## Finding the pressure at which Al6CuRu2 (C2/m) has the desired density

This search concerns Al6CuRu2 (C2/m): which pressure brings its density to 6.095 g/cm³, within 0.020 g/cm³? Each run is a calculation with PET-OMAD-S in UPET. The available settings are limited to 0, 2.5, 5 and 10 GPa, and no runs can be made at other values.

At 2.5 GPa, the first calculation yields 5.818 g/cm³. As pressure raises the density, and the present result is too low, the setting 5 GPa lies on the appropriate side. Its run gives 5.915 g/cm³. Drawing a straight line through the last two results places the target at about 9.6 GPa. The run is made at 10 GPa, the nearest setting, and gives 6.088 g/cm³. This value meets the tolerance, and no further runs are needed.

A summary of the runs, in the sequence in which they were made, is given below.

```
pressure (GPa)	density (g/cm³)
2.5	5.818
5	5.915
10	6.088
```